## Which of the crystals of space group R-3m has the wanted density

Which of 11 crystals of space group R-3m has a density of 8.750 g/cm³, within 0.200 g/cm³? To find out, the density is calculated with PBEsol in GPAW 26.7.0 for one candidate at a time.

The known values of the mean atomic mass for all candidates are collected in the table below.

```
candidate  mean atomic mass (u)
Nb2FePt3                    138
Ca2NCl                       32
TaVC2                        64
HfNbC2                       74
Ga2Fe4Co                     60
AlGaAu                       98
V3BiSb                       97
Ag2Sn                       111
Ni3O2                        42
HfTiC2                       63
Mg2HfB6                      32
```

Earlier results for crystals of space group R-3m show that those with a higher mean atomic mass mostly have a higher density. We use this to guide the choice among the candidates.

1. The first candidate is Nb2FePt3. Its density is 14.810 g/cm³.
2. This is too high, so the next candidate should have a lower mean atomic mass. We take HfNbC2, with a mean atomic mass of 74 u, and obtain 10.583 g/cm³.
3. A linear estimate based on the last two points places the target at a mean atomic mass of roughly 46 u. We therefore calculate Ni3O2, whose mean atomic mass of 42 u is closest, and obtain 6.411 g/cm³.
4. Drawing a straight line through the last two results, we expect the target near a mean atomic mass of 60 u. The closest remaining candidate is Ga2Fe4Co (60 u), which yields 8.634 g/cm³.

This value lies within the tolerance of the target, so this crystal is the one we were looking for.